### Which of the crystals of space group P2/m has the wanted band gap?

The task is to find, among 8 crystals of space group P2/m, a crystal whose band gap is 2.855 eV to within 0.100 eV. I run SCAN calculations in VASP for one candidate after another. For the structures themselves I relied on a prior relaxation with PBE.

The table below gives the mean atomic mass of each candidate, which is known in advance.

```
candidate	mean atomic mass (u)
Rb2Cd8As3P3	86.7
SrCaLi8B4O12	16.1
Hf2TaNbC4	84.9
LiNi2AgO4	37.0
Zr3GeO8	39.5
LiAu	102.0
Hf3GeO8	61.3
Ti3GeO8	28.7
```

Earlier results for crystals of space group P2/m show that those with a higher mean atomic mass mostly have a smaller band gap. I use this to guide my choice. I begin the search with SrCaLi8B4O12 and obtain a band gap of 5.014 eV. To bring the value down, I go to a crystal with a higher mean atomic mass: Hf3GeO8 (61.3 u). It gives 2.841 eV. That matches the target of 2.855 eV, and I stop after two runs.